### Search over biaxial strain in the (010) plane for a target volume per atom in MnFe3 (Pmm2)

For MnFe3 (Pmm2) we set out to find the biaxial strain in the (010) plane at which its volume per atom reaches 10.426 Å³, within 0.030 Å³, by calculation with PW91 in SIESTA 5.4.2. Our runs are restricted to -1.6, -0.8, 0, +0.8 and +1.6 %, which means any answer must come from among these points.

Our starting point was 0 %, where the calculation gave 10.283 Å³. The value obtained so far was too low, and since stretching a crystal usually gives it more volume, the search moved to +1.6 %, which gave 10.531 Å³.

Drawing a straight line through the two most recent results puts the target near +0.92 %. We therefore chose +0.8 %, which is as close as the settings allow, and found 10.405 Å³. The result matches the target of 10.426 Å³ within the tolerance, and with three runs made the search was finished.

To close this part of the report, the table below sets out each run in the order in which it was made.

| strain (%) | volume per atom (Å³) |
|---|---|
| 0 | 10.283 |
| 1.6 | 10.531 |
| 0.8 | 10.405 |